This section determines the thickness of a film with (110) faces for which TaC (rock salt) attains a surface energy of 3.459 J/m², to within 0.002 J/m², using PET-OMAD-S calculations in UPET 0.3.1. It should be kept in mind that the runs are restricted to the settings 4.7, 7.8, 11 and 14.1 Å.

The initial run is made at 4.7 Å and gives 3.579 J/m².
With the first run at an extreme setting and its value too high, all remaining choices lay on one side. Of these, 7.8 Å was taken next. Its result was 3.483 J/m².
Since the target has not yet been reached but the direction is correct, the next calculation goes further, to 11 Å, and gives 3.460 J/m².
This is within the tolerance, and the search ends here after three runs.